# Setting the work function of NbW2 (I4/mmm) by means of the thickness of a film with (001) faces

Calculations with VASP 6.6.1 at the PBE level were used to find the thickness of a film with (001) faces for which the work function of NbW2 (I4/mmm) lies within 0.01 eV of 3.93 eV. I could run the calculations only at the following settings: 4.8, 9.7, 14.5 and 19.4 Å.

My first calculation was made at 14.5 Å and gave 4.10 eV. The value was too high. Since one run alone does not indicate the direction, a second run followed at 19.4 Å, giving 4.11 eV. Reversing direction, I calculated at 9.7 Å and obtained 4.09 eV. The last step went the right way but not far enough, so I continued to 4.8 Å, which gave 3.93 eV. Since this value lies within the tolerance, no further runs were needed, and the search took four runs in total.

I list the runs here in the order in which they were performed.

```
thickness (Å),work function (eV)
14.5,4.10
19.4,4.11
9.7,4.09
4.8,3.93
```